We searched 9 crystals that contain fluorine for a crystal whose band gap equals 6.22 eV to within 0.20 eV, calculating one candidate at a time with optB86b-vdW in VASP 6.6.1. The search was guided by the known mean atomic mass of each candidate, given in the table below.

| candidate | mean atomic mass (u) |
|---|---|
| KF (rock salt) | 29.0 |
| AgF (rock salt) | 63.4 |
| NaHF2 (R-3m) | 15.5 |
| TiSnF6 (Fm-3m) | 35.1 |
| RbWAs2F (P4/mmm) | 87.6 |
| RbF (rock salt) | 52.2 |
| RbWP2F (P4/mmm) | 70.1 |
| CsF (rock salt) | 76.0 |
| YHF (half-Heusler) | 36.3 |

Earlier results for crystals that contain fluorine showed that those with a higher mean atomic mass mostly had a smaller band gap. This guided the choice of candidates.

Starting with RbWAs2F, we obtained 0.00 eV. As the last result was too low, the search moved to a lower mean atomic mass and took YHF (36.3 u), giving 0.00 eV. The result was too low, so a crystal with a lower mean atomic mass was chosen next: NaHF2, with a mean atomic mass of 15.5 u. It gave 6.98 eV. The result was too high, so a crystal with a higher mean atomic mass was chosen next: KF, with a mean atomic mass of 29.0 u. It gave 6.23 eV. This crystal met the requirement, and the search ended after four runs.